Candidates among crystals of space group C2/m that contain nitrogen with a prescribed effective electron mass

Sought: a crystal among 10 crystals of space group C2/m that contain nitrogen whose effective electron mass is 0.11 mₑ, within 0.01 mₑ. The effective electron mass is obtained with PBEsol in VASP 6.6.1, for one candidate at a time. For each candidate, the minimum direct gap had already been calculated. These values are collected in the table below.

```
candidate   minimum direct gap (eV)
Sc4GaInN6                       1.5
YAl4N5                          2.3
Sc4GaN5                         1.2
Y3Al4N7                         1.8
Al3BN4                          3.1
Sc3Al2GaN6                      0.7
Sc4AlInN6                       1.6
YAl2InN4                        2.0
YAlIn2N4                        1.4
YIn3N4                          0.6
```

A trend known from earlier results for crystals of space group C2/m that contain nitrogen was used: a larger minimum direct gap mostly goes with a larger effective electron mass.

First, Sc4GaInN6 is calculated, giving an effective electron mass of 0.40 mₑ. The last value lies above the target. Moving to a smaller minimum direct gap, Sc3Al2GaN6 (0.7 eV) is calculated, and 0.22 mₑ is obtained. Since the value is too high, a candidate with a smaller minimum direct gap is chosen. YIn3N4 (0.6 eV) gives 0.11 mₑ. The target 0.11 mₑ is thereby met, so this crystal was taken as the one looked for.